Tuning the density of Fe2CoPd (P4/mmm) by biaxial strain in the (001) plane

Task: find the biaxial strain in the (001) plane at which the density of Fe2CoPd (P4/mmm) reaches 9.150 g/cm³, within 0.010 g/cm³. Calculations with PET-OMat-S in UPET 0.3.1 answer this. At -4.5, -3, -1.5 and 0 % a run is possible, and at no other setting.

Run one: 0 %, giving 9.073 g/cm³. The value so far is too low. Since stretching a crystal usually lowers its density, the next setting is −3 %. It gives 9.229 g/cm³. A straight line through the last two runs reaches the target near −1.5 %. The nearest available setting is −1.5 %, which gives 9.155 g/cm³. That is within the tolerance of the target, so the search ends.